For CaPb3I8 (single layer), which biaxial strain in its plane brings the mean nearest-neighbour distance to 3.2046 Å, within 0.0010 Å? We calculate it with PET-MAD-S 1.6, using UPET. Any run has to use one of 0, +0.75, +1.5 and +3 %. Settings in between are not available.

The first run, at 0 %, gives 3.1930 Å. The current value is too low, and stretching a crystal usually moves its atoms apart. So the next run uses +1.5 %. The result is 3.2044 Å. This is close enough to 3.2046 Å, within the tolerance. The search ends after two runs.